For K2ZrMoO6 (P4/mmm), find the pressure at which the density comes to 4.57 g/cm³ within 0.01 g/cm³. Each run is a calculation with r2SCAN in VASP. Only the following settings are available: 0, 2, 4, 6 and 8 GPa.

Starting at 0 GPa, the result is 4.51 g/cm³. So far the result is too low, and pressure raises the density. This points to 2 GPa as the next setting. It gives 4.57 g/cm³. This is within the tolerance, so the search ends here.